The aim is a lattice parameter a of 3.60 Å (tolerance 0.01 Å) for ZrTi6TaSi8 (Pmm2), to be reached by adjusting the pressure. All runs are carried out with VASP 6.6.1 at the PBEsol level. Calculations are available only at the settings 0, 4, 8 and 12 GPa.

A first calculation is made at 0 GPa, with the result 3.62 Å. So far the value is too high. It is known that pressure usually shortens the lattice parameters, and the search is therefore moved to 8 GPa, where 3.58 Å results. The last two runs, joined by a straight line, put the target at roughly 4.0 GPa. The run is made at 4 GPa, the nearest available setting, and gives 3.60 Å. Agreement with the target within the tolerance is reached, and the search is closed, three runs having been made.